**The mean nearest-neighbour distance across crystals of space group Imm2 and the search for a target value**

The question: which of 14 crystals of space group Imm2 has a mean nearest-neighbour distance of 2.841 Å, within 0.030 Å? The mean nearest-neighbour distance is calculated with PBE in SIESTA, one candidate at a time. The candidates and their known mean atomic mass:

\begin{tabular}{lr}
\hline
candidate & mean atomic mass (u) \\
\hline
Zn4SnO5 & 46.0 \\
CaZrSi2Ge2 & 55.5 \\
CoNiCu & 60.4 \\
Cd5SeS4 & 76.9 \\
ZrTi2GeO8 & 32.3 \\
B5SbP4 & 30.0 \\
Al2SbAs2P & 59.4 \\
Al4In4Bi3As5 & 98.0 \\
Sc2GeTe3Se & 89.2 \\
Ti3SiO4 & 29.5 \\
Si2GeSnC2 & 45.3 \\
GeBi2Te3Se & 136.1 \\
Hf2Nb3SiCN3 & 71.8 \\
Zn2Hg3Te4Se & 132.2 \\
\hline
\end{tabular}

For crystals of space group Imm2, mean atomic mass and mean nearest-neighbour distance tend to rise together. A higher mean atomic mass mostly means a larger mean nearest-neighbour distance. This trend steers the search.

We calculate Zn4SnO5 first. Its mean nearest-neighbour distance is 2.034 Å. The last result is too low. So the next candidate has a higher mean atomic mass: Zn2Hg3Te4Se, at 132.2 u. It gives 2.676 Å. The result is too low. GeBi2Te3Se has a higher mean atomic mass, namely 136.1 u. It comes out at 2.869 Å. That crystal meets the target of 2.841 Å. The search ends after three runs.